Step by step: matching a target effective electron mass among crystals that contain cadmium

We have 9 crystals that contain cadmium, and we want to find one with an effective electron mass of 0.081 mₑ, within 0.007 mₑ. The effective electron mass is calculated with PBE+D3 in GPAW, one candidate at a time. Before these calculations, the crystal structures had been relaxed with PBEsol. The table below lists the band gap of each candidate, known from earlier calculations.

\begin{tabular}{lr}
\hline
candidate & band gap (eV) \\
\hline
CdS (wurtzite) & 1.2 \\
CaCd2P2 (P-3m1) & 1.0 \\
Mg3Zn2CdO6 (P1) & 1.7 \\
ZnCdTe2 (R3m) & 0.8 \\
MgCdTe2 (R3m) & 1.4 \\
Cd4SeS3 (Pm) & 1.0 \\
Mg4ZnCdO6 (P1) & 2.0 \\
CdTe (wurtzite) & 0.8 \\
Mg2ZnCdO4 (P3m1) & 0.9 \\
\hline
\end{tabular}

Earlier calculations on crystals that contain cadmium show a trend that guides our choice: crystals of this kind with a larger band gap mostly have a larger effective electron mass.

1. The first candidate is Cd4SeS3. Its effective electron mass comes out as 0.112 mₑ.
2. Since the value exceeds the target, the next candidate should have a smaller band gap. The calculation for ZnCdTe2, whose band gap is 0.8 eV, gives 0.079 mₑ.

This falls within the tolerance, so the search is complete after two runs, and this crystal is our answer.